The aim here is to find the share of Te replaced by Se at which the lattice parameter a of PdTe2 (Pa-3) reaches 6.4610 Å, to within 0.0200 Å. This was done with calculations using r2SCAN in the unnamed code. Because the available runs cover just 0, 37.5, 50, 87.5 and 100 %, the question can only be answered to the resolution of these settings.

Starting at 100 % gives a value of 6.2362 Å. The first run used the setting at one end of the available range, and the value it gave was too low. This meant that only the settings on one side of it were left to try, so the next run used 50 %, which gave 6.4703 Å. This is within the tolerance: 50 % gives 6.4703 Å, so two runs were enough to reach 6.4610 Å. An interpolation between the runs suggests that exactly 6.4610 Å corresponds to about 52.0 %.